Goal: find the biaxial strain in the (100) plane at which Al4Ga3As6P (Cm) has a density of 4.328 g/cm³, give or take 0.010 g/cm³. Method: GFN1-xTB in tblite. For this check, the available settings are -2, -1, 0, +1 and +2 %, so the answer has to come from one of those.

At 0 % the result is 4.214 g/cm³. The value so far is too low. Since stretching a crystal usually lowers its density, the next run goes to −1 %, which gives 4.269 g/cm³. A straight line through the last two runs reaches the target at about −2.1 %. The nearest available setting is −2 %, which gives 4.323 g/cm³. Good enough. The search ends here, after three runs in total.